Which of 8 crystals with the rock-salt structure has a Debye temperature of 235.9 K, within 5.0 K? The Debye temperature is calculated for one candidate at a time with PET-MAD-S 1.6 in UPET 0.3.1.

Earlier calculations give the volume per atom of every candidate. These values are collected in the following table.

\begin{tabular}{lr}
\hline
candidate & volume per atom (Å³) \\
\hline
AlAs & 18.32 \\
YAs & 24.65 \\
PbTe & 35.15 \\
LaAs & 29.12 \\
GaSe & 20.35 \\
CaSe & 26.25 \\
SnSe & 27.40 \\
GaS & 17.56 \\
\hline
\end{tabular}

Among crystals with the rock-salt structure, a larger volume per atom has in earlier results mostly gone together with a lower Debye temperature. The search draws on this tendency.

The first candidate is AlAs. Its Debye temperature comes out as 415.1 K. Too high a result points to a crystal with a larger volume per atom. The choice is LaAs, with 29.12 Å³. It yields 289.7 K. The last two results define a straight line. It reaches the target at a volume per atom of roughly 33.75 Å³, so PbTe, at 35.15 Å³, is next. Its value is 161.5 K. After three runs, the search has not found the wanted crystal. The results and the guiding rule place its volume per atom between 29.12 Å³ and 35.15 Å³, with 235.9 K as the aim. No untried candidate falls in this interval. The nearest value came from LaAs, with 289.7 K.